The aim is to identify, among 13 crystals that contain iridium, a crystal whose formation energy is -0.586 eV/atom within 0.080 eV/atom. Calculations with PBE+U in VASP are performed on one candidate at a time. The table below gives the mean atomic mass, known in advance, for every candidate.

| candidate | mean atomic mass (u) |
|---|---|
| Ca3NiIrO6 (R-3c) | 42 |
| Eu2Ga3Ir (P6_3/mmc) | 118 |
| Pr4Eu3Ir3 (P6_3mc) | 160 |
| Mg2NiIrO6 (P2_1/c) | 40 |
| Eu2RhIrGe2 (Pmc2_1) | 124 |
| Ba6Mn5IrO18 (P3m1) | 53 |
| Fe5IrO8 (C2) | 43 |
| Sr2NiIrO6 (I4/m) | 52 |
| Fe7IrO12 (C2/m) | 39 |
| NaMnIrO4 (P4_322) | 48 |
| Sr3CoIrO6 (C2/c) | 55 |
| GdIr3SiB3 (P6_3/m) | 99 |
| Gd4Ni6IrSi6 (Im-3m) | 79 |

In crystals that contain iridium, a higher mean atomic mass has usually been associated with a higher formation energy. This observation, limited to crystals that contain iridium, guides the order in which candidates are examined. The search begins with Sr2NiIrO6, for which the calculation gives -2.098 eV/atom. Because this value is below the target, the next calculation concerns Eu2RhIrGe2, whose mean atomic mass is higher, at 124 u. It returns -0.610 eV/atom. The value lies within the tolerance of the target, and the crystal sought has been identified after two runs.